Adjustment of number of layers to reach a target minimum direct gap in BN (Fmm2)

The aim is to determine at which number of layers the minimum direct gap of BN (Fmm2) reaches 5.45 eV, within 0.03 eV. This is addressed with calculations at the HSE06@PBE level in GPAW. Structural relaxation had been performed separately, with rev-vdW-DF2, before the values reported here were computed. Calculations are available only at 1, 2, 3 and 4 layers.

At 3 layers, the starting point, the calculation gives 5.55 eV.

This is above the target. As a single run does not show which direction to take, a second run is made at 2 layers. It gives 5.75 eV.

The change went in the wrong direction, so the search turns to the opposite side. At 4 layers the value is 5.44 eV.

This lies within the tolerance, and no further runs are required.